## Matching a desired mean nearest-neighbour distance within crystals of space group R3m

Calculations with SevenNet-l3i5 in SevenNet were performed for one candidate at a time, in order to identify among 11 crystals of space group R3m one whose mean nearest-neighbour distance is 2.055 Å, within 0.040 Å.

Known values of mean atomic mass for the candidates are given in the table.

| candidate | mean atomic mass (u) |
|---|---|
| Ga5As4P | 67.93 |
| B2AsP | 31.88 |
| AlBAs2 | 46.91 |
| HfNbSiC | 77.87 |
| ZrVCN | 42.05 |
| KNbO3 | 36.00 |
| Zn3Cd2O5 | 50.10 |
| HfTi2V2N5 | 44.61 |
| CaMg2HgO4 | 44.16 |
| MgSnBi2 | 140.24 |
| BaSrIN | 91.46 |

Earlier results for crystals of space group R3m show that those with a higher mean atomic mass mostly have a larger mean nearest-neighbour distance. This relation was used to guide the choice of candidates.

1. First, HfTi2V2N5 was calculated, yielding a mean nearest-neighbour distance of 2.114 Å.
2. This result is too high, so a candidate with a lower mean atomic mass was taken next: KNbO3, with a mean atomic mass of 36.00 u. It gave 2.089 Å.

This crystal is thus the one that was looked for, and no further candidates were calculated.